# Determination of the pressure that yields a target band gap in MgSc2GeO6 (P2_1/c)

For MgSc2GeO6 (P2_1/c), the pressure is sought that yields a band gap of 4.621 eV, with a tolerance of 0.010 eV. Answers are obtained from PBEsol calculations carried out with VASP 6.6.1. In the present work, only the settings 0, 5, 10 and 15 GPa were accessible to calculation.

We begin at 0 GPa, which gives 4.385 eV. A result that is too low at the outermost setting leaves only one direction open. The subsequent run therefore used 10 GPa, for which the value was 4.548 eV. From a linear estimate through the last two points, the target is expected near 14.5 GPa. We therefore run at 15 GPa, the closest available setting, and obtain 4.621 eV. The result agrees with the target of 4.621 eV within the tolerance, which concludes the search.